Search among crystals of space group P3m1 that contain copper for a given volume per atom

Target: a volume per atom of 15.596 Å³, within 0.300 Å³, among 12 crystals of space group P3m1 that contain copper. Each candidate is calculated in turn with PBE in SIESTA 5.4.2.

The mean atomic mass of each candidate is already known and is listed below.

| candidate | mean atomic mass (u) |
|---|---|
| In3CuAg2Au9 | 159.77 |
| Al3CuIr | 67.34 |
| Al4CoCu3 | 44.69 |
| CuAgSnBi | 124.78 |
| InCuAuSn | 123.51 |
| Cu2PtRh | 106.27 |
| AlCuPt | 95.20 |
| MgCuNF | 30.21 |
| CdCu3Se2S2 | 65.64 |
| CoCu2AuSn4 | 107.23 |
| Cu2AgRu | 84.01 |
| Ti2AlCu | 46.57 |

The choice was guided by earlier results for crystals of space group P3m1 that contain copper: where the mean atomic mass is higher, the volume per atom is mostly larger as well.

First candidate: Al4CoCu3. Result: 13.625 Å³. Since the last value falls short of the target, a candidate with a higher mean atomic mass is chosen. CdCu3Se2S2 (65.64 u) gives 21.387 Å³. A straight line through the last two points meets the target at a mean atomic mass of about 50.01 u. Ti2AlCu is taken as nearest, at 46.57 u, and gives 15.724 Å³. The crystal sought has been found.